### Locating a wanted surface energy among films with (010) faces that contain tin

The search covers 10 films with (010) faces that contain tin and seeks a surface energy of 1.18 J/m², within 0.04 J/m², using PBEsol in GPAW for one candidate after another.

Each candidate already has a calculated mean nearest-neighbour distance from earlier work, listed here:

| candidate | crystal structure | film | mean nearest-neighbour distance (Å) |
|---|---|---|---|
| SiGeSn2(010) | Cm | 8.3 Å | 2.610 |
| InSn(010) | C2/m | 6.8 Å | 3.112 |
| Sn2Pb3S5(010) | C2/m | 11.7 Å | 2.643 |
| SnS(010) | Pnma | 6.0 Å | 2.494 |
| GeSnN2(010) | Ima2 | 3.8 Å | 1.881 |
| Ge4SnTe3Se2(010) | Cm | 6.2 Å | 2.618 |
| Ge3Sn2Te3S2(010) | Cm | 8.3 Å | 2.665 |
| Ca2GaSn(010) | Amm2 | 6.8 Å | 2.911 |
| SnPb5Se6(010) | C2/m | 19.3 Å | 2.925 |
| Cu2SnS3(010) | Cc | 17.2 Å | 2.287 |

For films with (010) faces that contain tin, earlier results link a larger mean nearest-neighbour distance to a lower surface energy in most cases. The choice of the next candidate follows this trend.

A calculation for SnPb5Se6(010), the first candidate, gives a surface energy of 0.42 J/m². Too low. A candidate with a smaller mean nearest-neighbour distance follows, namely Cu2SnS3(010) at 2.287 Å, and yields 0.50 J/m². That is too low, so the next candidate has a smaller mean nearest-neighbour distance: GeSnN2(010), with a mean nearest-neighbour distance of 1.881 Å. It gives 1.23 J/m². After three runs, the search stops with no crystal found. The results and the guiding rule give the wanted crystal a mean nearest-neighbour distance between 1.881 Å and 2.287 Å, yet none of the untried candidates lies there. GeSnN2(010) comes closest, with 1.23 J/m².